Locating a wanted elastic constant C44 among crystals that contain aluminium

One candidate at a time, SCAN calculations in VASP give the elastic constant C44 of 12 crystals that contain aluminium, with the aim of reaching 152 GPa within 4 GPa. For each candidate, the formation energy is already known from earlier calculations and is given below.

| candidate | structure | formation energy (eV/atom) |
|---|---|---|
| SrZrAl2O6 | P4/mmm | −3.332 |
| AlPd | CsCl type | −1.045 |
| ZrAl2PbO6 | P4/mmm | −2.865 |
| Al4SbAs3 | P-43m | −0.471 |
| Al2SbAs | P-4m2 | −0.367 |
| Al2GaAsP2 | I-4m2 | −0.594 |
| AlAs | zinc blende | −0.603 |
| CaZrAl2O6 | P4/mmm | −3.326 |
| AlAs | wurtzite | −0.594 |
| MgZrAl2O6 | P4/mmm | −3.044 |
| Al2BAsP2 | I-4m2 | −0.340 |
| Al4Sb3As | I-42m | −0.291 |

Since earlier results for crystals that contain aluminium show that those with a higher formation energy mostly have a lower elastic constant C44, the formation energy of each candidate offered a guide to where its elastic constant C44 would lie. The first candidate is Al2GaAsP2, and its elastic constant C44 comes out as 66 GPa. The result is too low. Turning to a lower formation energy, the next candidate is ZrAl2PbO6 (−2.865 eV/atom), which gives 152 GPa. The crystal therefore meets the condition, and no further candidates need to be checked.